How share of Cd replaced by Zn controls the lattice parameter c of Cd4TeSe2S (Pmm2)

Goal of this search: a lattice parameter c of 6.050 Å for Cd4TeSe2S (Pmm2), with a tolerance of 0.020 Å. The setting varied is share of Cd replaced by Zn. Calculations use PBE in VASP. Only a limited set of settings is available. It consists of 0, 25, 50, 75 and 100 %.

The search begins at 75 %, with a result of 5.908 Å. Too low, then. With one run, the direction is not yet clear. We try 100 % next and get 5.748 Å.

Draw a straight line through the last two results. It hits the target at about 53 %. We run the nearest setting, 50 %, and get 6.037 Å. Close enough. The target of 6.050 Å is reached, and the search ends after three runs.